Finding a crystal with a chosen maximum zone-centre phonon frequency without LO shift among crystals of space group Cm

Out of 10 crystals of space group Cm, the goal is one with a maximum zone-centre phonon frequency without LO shift of 717 cm⁻¹, within 10 cm⁻¹. Candidates are calculated one after another with PET-MAD-S 1.6 in UPET.

From earlier calculations we already know the bulk modulus of each candidate:

| candidate | bulk modulus (GPa) |
|---|---|
| Si9Ge | 86 |
| Al2Ga3InSb6 | 48 |
| Y5GaN6 | 122 |
| TaNb2C3 | 230 |
| HfNbN2 | 231 |
| Y3Sc2GaN6 | 160 |
| Ge4Sn4Te7Se | 26 |
| ScGa2N3 | 166 |
| Ga4SbAsP2 | 65 |
| Mg10Al3Tl | 46 |

A rule of thumb from earlier work on crystals of space group Cm: where the bulk modulus is higher, the maximum zone-centre phonon frequency without LO shift is mostly higher. This guides the choice here.

1. The calculation for Si9Ge, the first candidate, gives 505 cm⁻¹.
2. To bring the value up, the next candidate needs a higher bulk modulus. That is ScGa2N3, with 166 GPa, which gives 713 cm⁻¹.

So this crystal is the one, found after two runs.